The question was at which pressure the lattice parameter c of Ba2TaBiO6 (R-3) reached 14.34 Å, within 0.02 Å. It was answered with r2SCAN calculations in VASP 6.6.1. Runs were available for 0, 3, 6, 9 and 12 GPa, and only for these.

The run at 0 GPa came first and yielded 14.72 Å. 6 GPa was run next and gave 14.46 Å. It lay on the side indicated by physics, since pressure usually shortens the lattice parameters and the value so far had been too high.

A linear estimate from the last two runs put the target at about 8.8 GPa. The run was made at 9 GPa, the closest setting available, and gave 14.34 Å. The result lay within the tolerance of the target, so no further runs were made.